Finding the strain along [110] under uniaxial stress that gives TaNbN (P4/nmm) the right transverse strain

At what strain along [110] under uniaxial stress does TaNbN (P4/nmm) arrive at a transverse strain of -0.209 %, give or take 0.050 %? The search below answers this with PBEsol calculations in VASP. Runs are available at -1.6, -0.8, +0.8 and +1.6 % and at no other settings.

The search begins at -0.8 %, where the result is 0.229 %. It is known that a crystal that is stretched in one direction usually shrinks across it. Since the value found so far is too high, the search shifts accordingly to +1.6 %, where the result is -0.417 %.

Fitting a straight line to the last two points puts the target near +0.83 %. At +0.8 %, the nearest setting available, the result is -0.221 %. The result sits close enough to the target to count as a hit, and the search finishes after three runs.